A screen of crystals that contain selenium by elastic constant C33

Out of 11 crystals that contain selenium, which one has an elastic constant C33 of 70.31 GPa (within 2.00 GPa)? To find out, we calculated the elastic constant C33 for the candidates one after the other, using r2SCAN+D3(BJ)-ATM in the unnamed code. From earlier calculations we already know the formation energy for every candidate. These values are shown here:

| candidate | structure | formation energy (eV/atom) |
|---|---|---|
| In2SeS | P3m1 | −0.7045 |
| In4TeSeS2 | P3m1 | −0.6244 |
| WMoSe2S2 | P-6m2 | −0.8619 |
| Ga3InTe2Se2 | P3m1 | −0.4943 |
| SnSeS | P3m1 | −0.4997 |
| Zn2SeS | P-4m2 | −0.9242 |
| MoTeSe | R3m | −0.5049 |
| Mg2SeS | P-4m2 | −1.5774 |
| GaSe | P6_3/mmc | −0.6832 |
| GeSeS | P3m1 | −0.2371 |
| Ga3InTeSe3 | P3m1 | −0.5821 |

To pick candidates, we used a trend from earlier results for crystals that contain selenium. There, a higher formation energy mostly comes with a lower elastic constant C33.

The first candidate is GaSe, and its elastic constant C33 comes out as 30.63 GPa.

The value is below the target, so we picked Mg2SeS, which has a lower formation energy (−1.5774 eV/atom). Its result is 69.06 GPa.

Since this is within the tolerance of the target, we can stop here.